This search varies the pressure for AlCd3Ni3As (Pmm2). The target is a lattice parameter c of 4.17 Å, give or take 0.01 Å. The calculations use PBE in CP2K. We can run at 0, 2.5, 5 and 7.5 GPa. No other settings are possible.

The first run, at 0 GPa, gives 4.20 Å. The current value is too high. The next setting follows from physics, because pressure usually shortens the lattice parameters. We choose 5 GPa. It yields 4.14 Å. A straight line through the last two runs reaches the target at about 2.5 GPa. The nearest available setting is 2.5 GPa. It gives 4.17 Å. This falls within the tolerance of the target value, 4.17 Å. The search ends after three runs.